**A search for a target mean nearest-neighbour distance of CdPbS2 (Cm) by adjusting the pressure**

At which pressure does the mean nearest-neighbour distance of CdPbS2 (Cm) come to 2.6746 Å, within 0.0005 Å? This is answered with calculations using r2SCAN+rVV10 in VASP. At settings other than 0, 0.5, 1 and 1.5 GPa, no runs could be done.

Starting at 0 GPa gives a value of 2.6804 Å.

Up to this point the value was too high. It is known that pressure usually brings the atoms closer together, so the search moved to 1 GPa and obtained 2.6747 Å. This is within the tolerance, so the search ended after two runs.